Search over the share of Pb replaced by Zn for a target density in PbSe (rock salt)

For PbSe (rock salt), the share of Pb replaced by Zn required for a density of 6.55 g/cm³ within 0.09 g/cm³ is located by successive PBEsol runs in GPAW. Calculations are available only at the following settings: 0, 25, 50, 75 and 100 %.

The first run, at 25 %, gives 7.96 g/cm³.

Since the value is too high and its dependence on the setting is unknown, a second point at 75 % is calculated: 7.13 g/cm³.

The step went the right way but fell short. A run further on, at 100 %, yields 6.55 g/cm³.

As this is within tolerance of the target value, no further runs are needed.